Task: find the biaxial strain in the (001) plane at which the mean nearest-neighbour distance of ZrTaNb2Si8 (C222) reaches 2.6071 Å, within 0.0040 Å. Each run calculates the mean nearest-neighbour distance with PET-OMAD-S in UPET 0.3.1. The available settings are 0, +1.2, +2.4 and +3.6 %. Runs at other settings are not possible.

At 0 %, the first calculation gives 2.5716 Å.

With the value too low, the search moves toward +2.4 % because stretching a crystal usually moves its atoms apart. That run gives 2.6190 Å.

Next run at +1.2 %, between 0 % and +2.4 %, which bracket the target. It gives 2.5982 Å.

The target 2.6071 Å lies between the results for the neighbouring settings +1.2 % and +2.4 %, but neither is within the tolerance. The closest is +1.2 %, with 2.5982 Å. A straight line between the two results reaches the target at about +1.7 %.